### Search over biaxial strain in the (0001) plane for a target minimum direct gap of MoSeS (P-6m2)

The aim is a minimum direct gap of 1.28 eV for MoSeS (P-6m2), within 0.02 eV, and the biaxial strain in the (0001) plane needed for it is determined by calculation (GLLB-SC, GPAW). The structures used here had been relaxed beforehand with PBE+D3(BJ). The choice of setting is confined to -0.8, 0, +0.8 and +1.6 %, as runs cannot be performed anywhere else.

A first run was made at 0 %, giving 1.11 eV. The result is too low. Since one run does not show which way to go, a second run was made at +1.6 %, giving 0.81 eV.

According to a straight line through the last two points, the target lies at about -0.91 %. A run at the nearest setting, -0.8 %, yielded 1.27 eV. The value is accepted, since it falls within the tolerance of the target. The search ends after three runs.